Which biaxial strain in the (001) plane gives FeNi (P4/mmm) the required maximum atomic spin moment

PBEsol calculations in VASP locate the biaxial strain in the (001) plane that gives FeNi (P4/mmm) a maximum atomic spin moment of 2.609 μB, within 0.006 μB. We can run calculations only at -2, -1, 0, +1 and +2 %.

The first run, at 0 %, gives 2.561 μB. With the value too low and only one run done, we test -1 % to find the direction. It returns 2.510 μB. A linear estimate from the last two results points to roughly +0.9 %, so the next run goes to +1 %, the closest available setting, and returns 2.593 μB. The direction is right and the step too small. A run further on, at +2 %, yields 2.608 μB. This lies within the tolerance around the target of 2.609 μB, so the search stops after four runs.

For reference, the table lists each run described above in order of execution.

\begin{tabular}{lr}
\hline
strain (\%) & max. spin moment of an atom (μB) \\
\hline
0 & 2.561 \\
-1 & 2.510 \\
1 & 2.593 \\
2 & 2.608 \\
\hline
\end{tabular}